Tuning the volume per atom of Cd4SeS3 (Cm) by share of S replaced by Te

This section asks which share of S replaced by Te gives Cd4SeS3 (Cm) a volume per atom of 32.84 Å³, within 0.40 Å³, and answers it with PBEsol calculations in VASP. Calculations can be done at 0, 33.3, 66.7 and 100 % and at no other setting.

Starting at 33.3 %, the result is 27.83 Å³.

The result falls short of the target, and a single run gives no direction. A second run at 100 % yields 32.68 Å³.

This agrees with 32.84 Å³ to within the tolerance, and the search is complete.